Selecting one of the crystals that contain zirconium by its band gap

Among 13 crystals that contain zirconium, one is sought whose band gap lies within 0.200 eV of 3.336 eV. Each candidate is calculated in turn with PBEsol in GPAW with local orbitals. Before these calculations, all structures were relaxed with PBE.

The mean atomic mass of each candidate is already known and is listed below.

```
candidate    structure  mean atomic mass (u)
ZrSiGe2O8          P-1                 32.71
ZrSi2C3         P6_3mc                 30.57
ZrHf2O6           Immm                 60.47
Zr2InMo2Te8       Imm2                116.15
ZrHfSiGeO8         I-4                 41.54
Zr2SiGeO8          I-4                 34.26
ZrMoH2O6           R-3                 28.52
NaLiZrMoO6          R3                 31.31
ZrHfSn2Se8        C2/m                 94.91
ZrTiGe2           Amm2                 71.09
ZrO2            P2_1/c                 41.07
ZrHf2TaO8         Pmm2                 63.10
ZrSnSe4           Imma                 87.64
```

Within crystals that contain zirconium, the mean atomic mass and the band gap have so far tended to move in opposite directions, those with a higher mean atomic mass mostly having a smaller band gap. This informs the selection. The calculation of ZrHfSiGeO8, as first candidate, yields 3.982 eV. The result exceeds the target. The next candidate therefore has a higher mean atomic mass: ZrHf2TaO8 (63.10 u), which gives 0.000 eV. Since the value lies below the target, ZrHf2O6 is chosen for its lower mean atomic mass of 60.47 u. Its result is 3.292 eV. This crystal is therefore the one sought, and no further candidates are examined.